Target: a change in volume per atom of -0.6 %, within 0.1 %. Candidates: 9 point defects in crystals that contain molybdenum. Method: r2SCAN+D3(BJ) in VASP, one candidate at a time. The table lists the distance to the site's neighbours of each candidate from earlier calculations.

```json
[
  {"candidate": "MoS2", "crystal structure": "R3m", "defect": "5.56% As", "mean distance to neighbours (Å)": 2.531},
  {"candidate": "Mo2TeSe2S", "crystal structure": "P3m1", "defect": "P-doped, cell of 36 atoms", "mean distance to neighbours (Å)": 2.432},
  {"candidate": "TaMoSeS3", "crystal structure": "P3m1", "defect": "Sc-doped, cell of 24 atoms", "mean distance to neighbours (Å)": 2.522},
  {"candidate": "NbMo3S8", "crystal structure": "Pmm2", "defect": "Bi-doped, cell of 24 atoms", "mean distance to neighbours (Å)": 2.630},
  {"candidate": "W2Mo2Te3S5", "crystal structure": "P3m1", "defect": "Sb-doped, cell of 36 atoms", "mean distance to neighbours (Å)": 2.780},
  {"candidate": "Mo4Te5Se3", "crystal structure": "Pm", "defect": "10% P", "mean distance to neighbours (Å)": 2.418},
  {"candidate": "WMo3Se4S4", "crystal structure": "R3m", "defect": "Br-doped, cell of 24 atoms", "mean distance to neighbours (Å)": 2.654},
  {"candidate": "WMoS4", "crystal structure": "R3m", "defect": "P-doped, cell of 24 atoms", "mean distance to neighbours (Å)": 2.402},
  {"candidate": "Mo4SeS7", "crystal structure": "P3m1", "defect": "14.3% As", "mean distance to neighbours (Å)": 2.617}
]
```

The choice follows a trend seen in earlier results for point defects in crystals that contain molybdenum. When the distance to the site's neighbours is larger, the change in volume per atom is mostly larger too.

Candidate 1 is P-doped Mo2TeSe2S, with a result of -1.4 %.

Too low. We pick a candidate with a larger distance to the site's neighbours, MoS2 with 5.56% As (2.531 Å). The result is -0.6 %.

This is the one that was looked for. The search stops after two runs.